Calculations with PBE+D3(BJ), performed in VASP 6.6.1, were used to establish at which share of Hf replaced by Ta the formation energy of ZrHfS4 (P-3m1) came to −1.3989 eV/atom within a tolerance of 0.0100 eV/atom. No settings other than 0, 25, 50, 75 and 100 % could be used for the runs.

The first run, at 25 %, gave −1.5947 eV/atom. This was lower than the target. A single result did not show in which direction to move, so the calculation was repeated at 0 %, which gave −1.6792 eV/atom. A straight line through the last two results reached the target at about 83 %. The nearest available setting was 75 %, which gave −1.4373 eV/atom. Since the last step had not gone far enough, the next run was made beyond it, at 100 %, yielding −1.3645 eV/atom. The search ended without a setting inside the tolerance. Results at the adjacent settings 75 % and 100 % bracketed the target of −1.3989 eV/atom, with 100 % the closer at −1.3645 eV/atom. Interpolating linearly, the target would have been reached at roughly 88 %.